The biaxial strain in the (0001) plane at which HfMoS4 (P-6m2) reaches a target volume per atom

Calculations with PBE+D3(BJ) in GPAW locate the biaxial strain in the (0001) plane at which the volume per atom of HfMoS4 (P-6m2) comes to 18.70 Å³, accepting a deviation of 0.03 Å³. We compute this quantity only at -1.5, -1, -0.5 and 0 %.

At 0 %, the calculation yields 19.24 Å³.

The value so far is too high. Since stretching a crystal usually gives it more volume, the next run uses -0.5 %, which gives 19.05 Å³.

A linear estimate from the last two runs puts the target near -1.42 %, so we run at -1.5 %, the closest available setting, and obtain 18.72 Å³.

With this value inside the tolerance around the target of 18.70 Å³, the search concludes.